## Finding a crystal of chosen surface energy among films with (010) faces that contain gold

This brief searches 8 films with (010) faces that contain gold for a surface energy of 1.040 J/m² within 0.030 J/m². Candidates are calculated one by one with EAM in LAMMPS.

Below is the mean nearest-neighbour distance of each candidate, taken from earlier calculations.

```
candidate      crystal structure    film  mean nearest-neighbour distance (Å)
CuAu(010)                   C2/m   5.5 Å                               2.5830
AgAu3Pd2(010)               C2/m  12.8 Å                               2.7462
AgAu2Pt3(010)               Amm2   6.9 Å                               2.6496
AgAuPt2(010)                C2/m   5.6 Å                               2.6338
AgAu(010)                   Pmmn  12.1 Å                               2.8017
AgAu3(010)                  C2/m   7.2 Å                               2.7312
AgAu2(010)                  Immm   6.1 Å                               2.8040
Ni2AgAu(010)                C2/m   4.2 Å                               2.5340
```

In films with (010) faces that contain gold, as earlier results show, a lower surface energy mostly accompanies a larger mean nearest-neighbour distance. The search uses this as a guide.

A first calculation, for AgAu3Pd2(010), gives 1.446 J/m². Above target. Next is AgAu2(010), whose mean nearest-neighbour distance is larger, at 2.8040 Å. It returns 1.036 J/m². The search ends with this crystal, which meets the target after two runs.